The goal is a Debye temperature of 364 K, within 20 K, and the candidates are 10 crystals that contain tin. Calculations with PBEsol in the unnamed code are done for one candidate at a time. For each candidate, the mean atomic mass is already known and is given in the following table.

```
candidate          mean atomic mass (u)
PtSn2 (fluorite)                    144
Cu2AuSn (Amm2)                      111
Cu3Pd3Sn2 (P-6m2)                    93
Sn4S5 (I4/m)                         71
VSnO4 (Cmmm)                         39
Si7Sn3 (R3m)                         55
SiGe2SnO8 (Immm)                     35
SiSn (Imm2)                          73
Ag2AuSn (P-3m1)                     133
Ge3SnS8 (C2)                         49
```

Among crystals that contain tin, a higher mean atomic mass has mostly gone together with a lower Debye temperature in earlier results, and the search uses this to choose the next candidate.

Starting with SiGe2SnO8, the calculated Debye temperature is 687 K.

Since the value is too high, the next choice is Cu2AuSn, with a higher mean atomic mass of 111 u. The result is 191 K.

From the last two results, a straight line reaches the target at a mean atomic mass of roughly 84 u. The remaining candidate closest to this is Cu3Pd3Sn2, at 93 u, and it gives 290 K.

A straight line through the last two results puts the target at a mean atomic mass of about 80 u. Of the candidates left, SiSn comes nearest, at 73 u, and it gives 305 K.

That is too low. A candidate with a lower mean atomic mass is needed, so Si7Sn3 (55 u) comes next and gives 376 K.

The result lies within the tolerance, which makes this the crystal the search set out to find.